We searched for the strain along [110] under uniaxial stress that brought the density of NbRu (P4/mmm) to 10.070 g/cm³, within 0.005 g/cm³, using PBE calculations performed with VASP. The grid of settings comprised -2.4, -1.2, 0, +1.2 and +2.4 % only.

The search began at 0 %, where the value was 10.099 g/cm³. The run so far had given a value that was too high. The next setting, +1.2 %, was taken on the side indicated because stretching a crystal usually lowers its density. It yielded 10.072 g/cm³. With this result inside the tolerance, the search ended.